The volume per atom of SiGe (wurtzite) depends on the biaxial strain in the (0001) plane. We seek the setting that gives 21.655 Å³, within 0.080 Å³, using calculations with PET-OMAD-S in UPET. The search is restricted to the settings at which runs can be performed, namely 0, +1.5, +3 and +4.5 %.

We begin at 0 %, which yields 21.191 Å³. As the value found so far is too low and stretching a crystal usually gives it more volume, the search continues with +1.5 %. The result at this setting is 21.702 Å³. This agrees with the target within the tolerance, and the search concludes. If the value is taken to vary linearly between the runs, the target of 21.655 Å³ itself corresponds to about +1.36 %.